This search looks for the strain along [11-20] under uniaxial stress that gives GaInO3 (R-3) a mean nearest-neighbour distance of 2.0049 Å, within 0.0010 Å. All runs use PBE in VASP 6.6.1. Runs can only be done at the following settings: -4.5, -3, -1.5 and 0 %.

Our first run is at −4.5 %, with a result of 1.9905 Å. So far the result is too low. The physics helps here: stretching a crystal usually moves its atoms apart. Following that, we go to −1.5 %, which gives 2.0043 Å. The target of 2.0049 Å is met within the tolerance, and the search ends here.